The question for ZnCr2S4 (spinel) is at which strain along [001] under uniaxial stress its volume per atom reaches 18.00 Å³, within 0.01 Å³. We answer it with PBE calculations in GPAW. The choice is restricted to the settings we can actually run, which are -1.5, -1, -0.5 and 0 %.

At -1 %, the first result is 17.97 Å³. So far the result is too low. We know that stretching a crystal usually gives it more volume, so that points to -0.5 % as the next setting. It gives 18.00 Å³. The search ends here, since this is within the tolerance. Total: two runs.